## Picking one of the crystals of space group P4/mmm that contain palladium by its elastic constant C44

We have 10 crystals of space group P4/mmm that contain palladium. We want one with an elastic constant C44 of 28 GPa, give or take 3 GPa. Each candidate is calculated separately with PBE in VASP 6.6.1. First, the known values. Earlier calculations give each candidate's formation energy, as listed here.

| candidate | formation energy (eV/atom) |
|---|---|
| PdIr | 0.19 |
| PdPt | -0.03 |
| Fe3Pd2Pt | -0.12 |
| FePd | -0.06 |
| NiAu2Pd | 0.00 |
| NaScPd2 | -0.57 |
| Fe2PdPt | -0.15 |
| ZnPd | -0.55 |
| LaPd2Sn | -0.66 |
| Zn2NiPd | -0.38 |

Earlier results give us a hint for crystals of space group P4/mmm that contain palladium. Those with a higher formation energy mostly have a higher elastic constant C44 as well. We let this guide the choice.

First up is NiAu2Pd, which gives 76 GPa.

The value is above the target. Next comes a crystal with a lower formation energy: Zn2NiPd, at -0.38 eV/atom. Its result is 84 GPa.

The rule of thumb fails for Zn2NiPd. Its result is further from the target. The formation energy is only part of the picture. Being too high, the result pointed to a crystal with a lower formation energy. That was NaScPd2, at -0.57 eV/atom, with a result of 27 GPa.

This meets 28 GPa within the tolerance. So the search has found its crystal.